# Crystals of space group C2: screening by band gap

Search among 11 crystals of space group C2 for a band gap of 5.569 eV, tolerance 0.200 eV. Each candidate run separately with PBE in CP2K. Geometry came from an earlier relaxation with PBEsol, not with the method used here. Candidates and their mean atomic mass, known in advance:

| candidate | mean atomic mass (u) |
|---|---|
| Pb3As2O8 | 69.2 |
| Li4YTaO6 | 32.8 |
| B3BiO6 | 33.7 |
| TaSiGe | 93.9 |
| Li2TaNbO6 | 38.4 |
| NaLiAl2Si4O12 | 19.4 |
| V2ZnO6 | 29.3 |
| Ga2NiSe2S2 | 60.0 |
| Hf2Si3PbN8 | 54.3 |
| Li4TaNb2BiO12 | 39.8 |
| TiSi2O6 | 22.2 |

For crystals of space group C2, a higher mean atomic mass mostly goes with a smaller band gap. That is from earlier results. We use it to pick the next candidate.

1. Began with Ga2NiSe2S2, which gives 0.000 eV.
2. Too low a result points to a lower mean atomic mass, and NaLiAl2Si4O12, at 19.4 u, is calculated next, yielding 5.539 eV.

That matches the target of 5.569 eV. This is the crystal we looked for.